**Finding a crystal with a chosen formation energy among crystals that contain tantalum**

To find which of 12 crystals that contain tantalum has a formation energy of -1.077 eV/atom within 0.050 eV/atom, I calculated the formation energy for one candidate at a time with MACE-MPA-0 in MACE 0.3.16.

Earlier calculations give the following volumes per atom for the candidates:

| candidate | structure | volume per atom (Å³) |
|---|---|---|
| Ti2TaNbRu4 | P4/mmm | 15.24 |
| Sr4Ti2TaNbO12 | I4/mmm | 12.97 |
| ZrTaSi2 | Pmmm | 16.84 |
| TaNb7N8 | Fmm2 | 10.92 |
| TaCo2Sn | Heusler | 14.29 |
| TaNb3Sb4 | Pmm2 | 21.52 |
| Ti3Ta | Fm-3m | 17.19 |
| Ta4PtSnC4 | P3m1 | 15.68 |
| TaW3 | Ama2 | 16.68 |
| TaSiAs | P4/nmm | 16.20 |
| TaNb2Co8Mo | R3m | 12.62 |
| TiTaNb4N6 | P3m1 | 10.75 |

Looking at earlier results for crystals that contain tantalum, the ones with a larger volume per atom mostly show a higher formation energy, so the volume per atom serves as a guide in the choice. I started with TaSiAs, which gives -0.518 eV/atom. That is too high, so the next candidate should have a smaller volume per atom: TaCo2Sn, with 14.29 Å³. It gives -0.143 eV/atom. With TaCo2Sn the value went the wrong way, which shows that the volume per atom is not the only factor. To bring the value down, the next candidate needs a smaller volume per atom. That is TiTaNb4N6, with 10.75 Å³, which gives -1.151 eV/atom. The linear estimate through the last two runs is a volume per atom near 11.01 Å³. The best match left is TaNb7N8, with 10.92 Å³, giving -1.087 eV/atom. So this crystal is the one, found after four runs.